Reaching a target minimum direct gap in SiPbO3 (cubic perovskite) by varying the biaxial strain in the (001) plane

Which biaxial strain in the (001) plane gives SiPbO3 (cubic perovskite) a minimum direct gap of 8.379 eV, within 0.050 eV? We find out by calculation with LC-ωPBE in VASP 6.6.1. The geometries come from an earlier relaxation with r2SCAN. Only the settings -4.5, -3, -1.5 and 0 % are open to us.

The first run, at 0 %, gives 8.935 eV. The first run used an extreme setting. Its value is too high. Only settings on one side remain. The next run uses -1.5 %. It gives 8.659 eV.

By a linear estimate, the target lies at about -3.0 %. The nearest setting available is -3 %, which yields 8.353 eV. That result is close enough to the target of 8.379 eV. The search stops here.